Which biaxial strain in the (010) plane gives PtMo (Pmma) a mean nearest-neighbour distance of 2.7013 Å, within 0.0010 Å? To find out, we calculate the mean nearest-neighbour distance with r2SCAN in the unnamed code at several settings. Only the settings 0, +0.75, +1.5 and +2.25 % are open to calculation, and no values in between can be tried.

The first run, at 0 %, gives 2.7300 Å. An extreme setting was used first, and it produced a value above what we want. The search can only go one way from there. The next run, with +1.5 %, gives 2.7094 Å.

By a straight-line estimate from the two latest runs, we need about +2.09 %. The closest setting is +2.25 %, which gives 2.7007 Å. The search is finished, since this value is close enough to 2.7013 Å. It took three runs.

To keep track of the procedure, the table below shows every run in turn, from the first to the last.

| strain (%) | mean nearest-neighbour distance (Å) |
|---|---|
| 0 | 2.7300 |
| 1.5 | 2.7094 |
| 2.25 | 2.7007 |